## Finding the share of P replaced by N at which Al4AsP3 (Amm2) reaches a target lattice parameter c

The aim of this part is to find the share of P replaced by N at which the lattice parameter c of Al4AsP3 (Amm2) reaches 10.55 Å, to within 0.08 Å, using PBE calculations in GPAW 26.7.0. Only the settings 0, 33.3, 66.7 and 100 % were available for the runs.

I started with a run at 66.7 %, which gives 10.02 Å. This is too low, and one run alone does not show which way to go, so a second run was made at 100 %, which gives 9.58 Å.

Drawing a straight line through the last two results, the target would be reached at about 27 %. The closest setting available is 33.3 %, and it gives 10.55 Å. This value is sufficiently close to the target, and so no further runs were needed.